# Finding the pressure that gives HfW2CN2 (P3m1) the lattice parameter c I want

The aim is to locate the pressure for which the lattice parameter c of HfW2CN2 (P3m1) comes to 7.904 Å within 0.004 Å, using r2SCAN in VASP. Keep in mind that the available settings are limited to 0, 3, 6, 9 and 12 GPa.

At 0 GPa, the first result is 7.952 Å. The value so far is too high, and since pressure usually shortens the lattice parameters, the next setting to try is 6 GPa, which gives 7.906 Å. That meets the target within the tolerance, so we can stop here.